This search looks for the share of Ge replaced by C at which Si3Ge3N8 (Pm) has a density of 4.296 g/cm³, within 0.050 g/cm³. Each run uses r2SCAN in GPAW. Runs are available only at 0, 33.3, 66.7 and 100 %.

Starting at 33.3 %, the calculation gives 4.051 g/cm³.

The result is too low. To learn the direction, a second run is made at 100 %. It gives 3.302 g/cm³.

The last two runs, joined by a straight line, point to about 11 %. The next run is at 0 %, the nearest setting. It gives 4.301 g/cm³.

This is within the tolerance of the target, so the search stops.